Selecting from crystals of the Cu3Au type by elastic constant C44

This entry records a search among 12 crystals of the Cu3Au type for one with an elastic constant C44 of 158 GPa, within 7 GPa. Candidates are calculated one after another with PBEsol, using VASP 6.6.1.

Previously calculated values of the mean nearest-neighbour distance are as follows for each candidate.

```
candidate  mean nearest-neighbour distance (Å)
Al3Rh                                   2.7175
Ag3Au                                   2.8672
Mg3Sc                                   3.1675
TaAg3                                   2.8943
VIr3                                    2.6844
Al3Co                                   2.6604
Ni3Pb                                   2.6515
Al3Ir                                   2.7188
ZrIr3                                   2.7827
Co3Rh                                   2.5214
AlCu3                                   2.5714
NiMo3                                   2.7087
```

Among crystals of the Cu3Au type, a larger mean nearest-neighbour distance has mostly gone with a lower elastic constant C44 in earlier results. The search uses this to pick the next candidate. The search starts with Mg3Sc, which gives 45 GPa. The value is below the target. The next candidate has a smaller mean nearest-neighbour distance: Ag3Au, at 2.8672 Å, which gives 53 GPa. Too low, so Ni3Pb is chosen next for its smaller mean nearest-neighbour distance of 2.6515 Å. Its result is 87 GPa. As the result is too low, the search moves to a smaller mean nearest-neighbour distance, choosing Co3Rh (2.5214 Å). This gives 160 GPa. This is the crystal being sought, so the search ends here.